For GeBiSbS4 (I-4m2), the change in volume per atom depends on pressure. Which value gives -9.6 %, within 0.3 %? PBEsol calculations in VASP 6.6.1 decide. The choice of settings is fixed. Calculations can be done at 2, 4, 6 and 8 GPa, and at no other values.

First try: 6 GPa. This gives -7.6 %.

The result is too high. One run says nothing about direction. So 2 GPa is tried. The result is -2.9 %.

A straight line through the last two runs reaches the target near 7.7 GPa. The closest available setting is 8 GPa. It gives -9.6 %.

Close enough. The target of -9.6 % is reached, and the search ends after three runs.